The lattice parameter c of ZrTaS4 (P2/m) is to reach 6.2131 Å, within 0.0200 Å, by choice of the share of S replaced by Te. Runs use PBE+D3(BJ) in VASP. The available settings are limited to 0, 25, 50, 75 and 100 %.

A first run at 25 % yields 6.1163 Å. Too low. With one run the direction is unknown, so a second run is made at 50 %: 6.2213 Å. The result is within the tolerance, and the search stops.